## LaNi2Sn2 (I4/mmm): the pressure required for a given mean nearest-neighbour distance

What pressure brings the mean nearest-neighbour distance of LaNi2Sn2 (I4/mmm) to 2.60 Å, within 0.01 Å? This was settled by calculations with LDA, using CP2K 2026.2. Runs can only be carried out at the following settings: 0, 2, 4 and 8 GPa.

First, a run at 4 GPa was made, giving 2.62 Å.

So far the value is too high. The next setting, 8 GPa, was picked on the side indicated by the fact that pressure usually brings the atoms closer together, and it gave 2.60 Å. The tolerance is met by this value, so the search was concluded.